Goal: an elastic constant C44 of 13.76 GPa, within 0.40 GPa, among 8 crystals of space group Fm-3m that contain bismuth. Candidates are calculated singly with PBEsol in the unnamed plane-wave code. Before the search, the mean nearest-neighbour distance of each candidate is known from previous calculations, as listed below.

```
candidate  mean nearest-neighbour distance (Å)
K2TaBiO6                                2.1695
Ca6SiBiN2                               2.5942
Ba2FeBiO6                               2.1211
Ca6BiSbN2                               2.6115
K3Bi                                    3.7019
Li3Bi                                   2.8803
Ca6PbBiN2                               2.6266
Ca6SnBiN2                               2.6203
```

Earlier results hold a useful trend for crystals of space group Fm-3m that contain bismuth. Their elastic constants C44 mostly fall as their mean nearest-neighbour distances rise, so a larger mean nearest-neighbour distance points to a lower elastic constant C44, and this guides the choice. First comes Ca6SnBiN2, whose elastic constant C44 is 46.62 GPa. Above the target: the next choice is K3Bi, with a larger mean nearest-neighbour distance of 3.7019 Å, giving 13.79 GPa. This crystal is the one sought, and the search ends.